The aim is to find, among 11 crystals that contain cadmium, one with a band gap of 0.572 eV ± 0.070 eV. Candidates are calculated one by one with PBE in Quantum ESPRESSO 7.5. The formation energy of each candidate is known from earlier calculations:

```
candidate           formation energy (eV/atom)
Cd2SeS (R-3m)                          -0.4835
Li2CdGeO4 (C222_1)                     -1.7355
Cd6TeSe2S3 (P31m)                      -0.5818
Cd5Se3S2 (I-4m2)                       -0.6231
Mg5Cd3Se3S5 (Cm)                       -1.0868
CdSn2S3 (P-3m1)                        -0.4412
ScCd2 (I4_1/amd)                       -0.1845
CdCo2Si (P4/mmm)                       -0.1700
Zn2CdHgS4 (P-42m)                      -0.5830
ZnCd2Te3 (P6_3mc)                      -0.4314
Sc3Ta3Cd2 (P-4m2)                       0.1281
```

Earlier results for crystals that contain cadmium show that those with a higher formation energy mostly have a smaller band gap. This guides the choice.

Cd6TeSe2S3 is calculated first. The band gap is 0.478 eV.

To bring the value up, a crystal with a lower formation energy is chosen. This is Cd5Se3S2 (-0.6231 eV/atom), which gives 0.621 eV.

This is the crystal sought. The search ends after two runs.